## Search for the pressure that gives CaZn2Sb2 (P-3m1) a target lattice parameter c

The search concerns CaZn2Sb2 (P-3m1): which pressure gives a lattice parameter c of 7.2950 Å, within 0.0060 Å? It is carried out with PBEsol in the unnamed code. Only the settings 0, 0.5, 1 and 1.5 GPa can be used for runs.

At 0 GPa, the first result is 7.3374 Å. So far the result is too high. It is known that pressure usually shortens the lattice parameters. The next setting was therefore 1 GPa, which gave 7.2788 Å.

A straight line through the last two runs reaches the target at about 0.72 GPa. The nearest available setting, 0.5 GPa, gives 7.3078 Å. A target of 7.2950 Å falls between the results of the adjacent settings 0.5 GPa and 1 GPa. Both miss the tolerance. The best available is 0.5 GPa, at 7.3078 Å. The target is reached at about 0.72 GPa on a straight line between the two results.